In this exercise, the net spin moment per atom of 9 crystals of space group Cmcm that contain selenium is calculated one candidate at a time, using PBEsol in VASP 6.6.1, until one comes within 0.020 μB of 0.962 μB. The table below lists the density of states near the Fermi level of every candidate, taken from earlier calculations.

```
candidate,DOS within 0.2 eV of the Fermi level (states/eV per atom)
ThMnSe3,0.2
CrHSe2,0.1
CoPbSeO,0.6
FeHSe2,0.7
MnHSe2,0.5
ThCrSe3,0.5
CaCoSeO,0.7
SrCoSeO,0.7
BaCoSeO,0.6
```

For crystals of space group Cmcm that contain selenium, previous calculations suggest that as the density of states near the Fermi level rises, the net spin moment per atom tends to fall. We choose the next candidate on that basis.

The first candidate is BaCoSeO, whose net spin moment per atom comes out at 0.722 μB.

The result is below the target, so we move to a crystal with a lower density of states near the Fermi level. We choose MnHSe2 (0.5 states/eV per atom), which gives 0.791 μB.

This is too low, so the next candidate should have a lower density of states near the Fermi level: ThMnSe3, with 0.2 states/eV per atom. It gives 0.962 μB.

This crystal meets the requirement, so no further candidates need to be checked.